For TaNb4CN4 (Amm2), the task is to locate the pressure that gives a lattice parameter a of 2.8626 Å, with a tolerance of 0.0010 Å. The runs are done with rev-vdW-DF2 in CP2K. We cannot choose the setting freely, because runs are possible only at 0, 4, 8 and 12 GPa.

A first calculation at 0 GPa yields 2.8819 Å. Our current result is too high. We know from physics that pressure usually shortens the lattice parameters. This points to 4 GPa as the next setting, and the calculation gives 2.8718 Å.

Drawing a straight line through the last two results, we expect the target near 7.6 GPa. We run the closest available setting, 8 GPa, and obtain 2.8623 Å. With this value inside the tolerance, the search is complete after three runs.

All of the runs discussed so far are collected in the following table in the order they were carried out.

| pressure (GPa) | a (Å) |
|---|---|
| 0 | 2.8819 |
| 4 | 2.8718 |
| 8 | 2.8623 |